The aim was to find the pressure that brings the lattice parameter a of GaSbTeSe2 (R3m) to 3.8645 Å, within 0.0060 Å. I calculated it with LDA in CP2K. My runs can be set up at 0, 2, 4 and 8 GPa and nowhere else.

At 0 GPa, the first run gives 3.9351 Å. So far the value is too high. Since pressure usually shortens the lattice parameters, I moved to 4 GPa, which gives 3.8659 Å. That result lies close enough to the target of 3.8645 Å, and the search stops after two runs.